Solving for share of Sb replaced by As: the mean nearest-neighbour distance of AlGaIn2Sb4 (Cm)

Which share of Sb replaced by As yields a mean nearest-neighbour distance of 2.68 Å (within 0.02 Å) for AlGaIn2Sb4 (Cm)? We answer with PBEsol calculations in SIESTA 5.4.2. The set of possible settings consists of 0, 25, 50, 75 and 100 % and nothing in between.

The first run, at 25 %, gives 2.62 Å. That is too low, and one run does not show which way to go, so we try 50 %. It gives 2.58 Å.

The direction is wrong. At 0 %, on the other side, we obtain 2.71 Å. The search ends without a match. Settings 0 % and 25 % lie next to each other and enclose the target 2.68 Å, yet both miss the tolerance. We report 0 % as the closest, at 2.71 Å, and estimate by linear interpolation that the target corresponds to about 8 %.

The table lists every run described above, in the order in which we make them.

| share replaced (%) | mean nearest-neighbour distance (Å) |
|---|---|
| 25 | 2.62 |
| 50 | 2.58 |
| 0 | 2.71 |